### Finding a target minimum direct gap among crystals that contain hafnium

Which of 9 crystals that contain hafnium has a minimum direct gap of 3.435 eV, within 0.060 eV? We calculate the minimum direct gap with PBEsol in CP2K, one candidate at a time. A prior relaxation with HSE06 supplies the structures used here.

The following list shows the mean atomic mass, known for all candidates.

| candidate | structure | mean atomic mass (u) |
|---|---|---|
| HfCd4SiO8 | P2/m | 56.01 |
| SrHf2PbO6 | Imm2 | 74.78 |
| HfO2 | Pnma | 70.16 |
| SrHfO3 | R-3c | 62.82 |
| HfO2 | P2_1/c | 70.16 |
| CaHf2PbO6 | Imm2 | 70.03 |
| HfZn2SnO6 | R3 | 52.40 |
| Ba3Zr2HfO9 | P-3m1 | 61.13 |
| BaHf2PbO6 | Imm2 | 79.75 |

Earlier results for crystals that contain hafnium show a trend: the mean atomic masses and minimum direct gaps mostly rise together. This trend steers the choice of the next candidate.

1. The search begins with HfZn2SnO6, whose minimum direct gap is 2.572 eV.
2. That is too low, so the next candidate has a higher mean atomic mass: Ba3Zr2HfO9, at 61.13 u. It gives 3.455 eV.

This crystal meets the target of 3.435 eV. The search ends after two runs.